## Search over biaxial strain in the (010) plane for a target volume per atom in GeSn3O8 (Pmmm)

Objective: a volume per atom of 11.707 Å³ ± 0.020 Å³ for GeSn3O8 (Pmmm), reached by adjusting the biaxial strain in the (010) plane. Method: PET-OMat-S+D3(BJ), run in UPET. Calculations are restricted to the settings -1, -0.5, 0, +0.5 and +1 %.

A first run at 0 % gives a value of 11.748 Å³. The result so far is too high, and stretching a crystal usually gives it more volume. On that basis the search continues with -0.5 %, which returns 11.654 Å³. Outcome: no setting found. The results for the neighbouring settings -0.5 % and 0 % enclose the target, 11.707 Å³, but each lies outside the tolerance. Of the two, 0 % comes closest with 11.748 Å³, and interpolating linearly gives the target at roughly -0.22 %.